We have 16 crystals that contain rhodium, and we want the one whose mean nearest-neighbour distance comes to 2.49 Å, give or take 0.03 Å. Each candidate gets its own PBEsol calculation in GPAW 26.7.0.

The table below gives the mean atomic mass of each candidate, which we know in advance.

```
candidate,structure,mean atomic mass (u)
AlRh3,P-6m2,83.9
TiAl2Rh,P3m1,51.2
AlCuPtRh,F-43m,97.1
CuRh2O4,spinel,47.6
LiPdRhBi,F-43m,106.3
AgRh,P4/mmm,105.4
AlCuRh,P3m1,64.5
Rh4SiAs,R-3m,85.8
V3Rh12Sb,Im-3m,94.3
RhRu,WC type,102.0
TiRh,R-3m,75.4
RhBi,NiAs type,155.9
AlCo2Rh,Immm,61.9
RhSn,P2_13,110.8
Al4Ni3Rh,P4/mmm,48.4
Li4RhH4,I4/m,15.0
```

Among crystals that contain rhodium, earlier results show that a higher mean atomic mass mostly comes with a larger mean nearest-neighbour distance. This guides which candidate we try next.

1. Starting with AlCuRh, the mean nearest-neighbour distance is 2.53 Å.
2. The result exceeds the target. The next choice, AlCo2Rh, has a lower mean atomic mass of 61.9 u and gives 2.48 Å.

This result is close enough to 2.49 Å, which makes it the crystal we were after.